## Strain along [100] under uniaxial stress needed for In5SbP4 (I-4m2) to reach a target volume per atom

Calculations with PBEsol in VASP 6.6.1 were run to find the strain along [100] under uniaxial stress that brought the volume per atom of In5SbP4 (I-4m2) to 26.963 Å³ within 0.020 Å³. Runs were possible only at -2, -1, 0, +1 and +2 %.

Run one was done at 0 % and gave 27.083 Å³. The last result was too high. The next setting, -2 %, was chosen on the side indicated by the fact that stretching a crystal usually gives it more volume. It gave 26.851 Å³.

By linear estimate from the two latest runs, the target lay near -1.0 %. The next run used -1 % and gave 26.973 Å³. The result met the target of 26.963 Å³ within the tolerance, so no further runs were made.